We determine, through calculations with PBE in GPAW, the biaxial strain in its plane at which the mean nearest-neighbour distance of HfTeS (single layer) equals 2.6991 Å within 0.0010 Å. Only the settings 0, +0.75, +1.5 and +2.25 % were available for the calculations, and any answer must be drawn from them.

A first calculation at 0 % gives 2.6831 Å. The value so far was too low. Because stretching a crystal usually moves its atoms apart, the next run used +1.5 %, which gave 2.6992 Å. This meets the target of 2.6991 Å within the tolerance, and the search stops. By interpolation between the runs, the setting for exactly 2.6991 Å is about +1.491 %.